Setting the band gap of SiGe (zinc blende) through the choice of strain along [110] under uniaxial stress

For SiGe (zinc blende), the strain along [110] under uniaxial stress giving a band gap of 0.40 eV within 0.01 eV is located with PBEsol calculations in CP2K 2026.2. The accessible settings are limited to 0, +0.75, +1.5 and +2.25 %.

Starting at 0 %, the result is 0.55 eV.

The first run used an extreme setting and gave a value above the target, so only settings on one side remain. The next is +1.5 %, which gives 0.41 eV. This meets the target within tolerance, which ends the search.